We look among 9 films that contain tantalum for one with a work function of 3.6 eV, within 0.1 eV. The work function is calculated for one candidate at a time, with r2SCAN in the unnamed plane-wave code. The mean nearest-neighbour distance of the candidates, from earlier calculations, is listed below.

| candidate | crystal structure | film | mean nearest-neighbour distance (Å) |
|---|---|---|---|
| TaW3Mo(010) | Fmm2 | 4.5 Å | 2.60 |
| Ta2N(10-11) | P-31m | 13.4 Å | 2.11 |
| TaAl3(100) | I4/mmm | 7.7 Å | 2.69 |
| TaAsP(010) | C2/m | 8.3 Å | 2.44 |
| Ta2NbW5(100) | I4/mmm | 4.5 Å | 2.64 |
| TiTaSi2(100) | – | 10 Å, Ti at the surface | 2.57 |
| Ta3V13Pt2(101) | – | 11 Å, Ta at the surface | 2.53 |
| TiTaAlC(11-20) | P-3m1 | 4.6 Å | 2.23 |
| Ta5RuW4(110) | P4/mmm | 6.8 Å | 2.71 |

In earlier results for films that contain tantalum, a larger work function mostly comes with a larger mean nearest-neighbour distance. Candidates are chosen with this in mind. The first candidate is TaW3Mo(010). Its work function comes out at 4.7 eV. This is too high, so a crystal with a smaller mean nearest-neighbour distance is next: Ta2N(10-11), with 2.11 Å. It gives 3.6 eV. It meets the target within the tolerance. The search ends after two runs.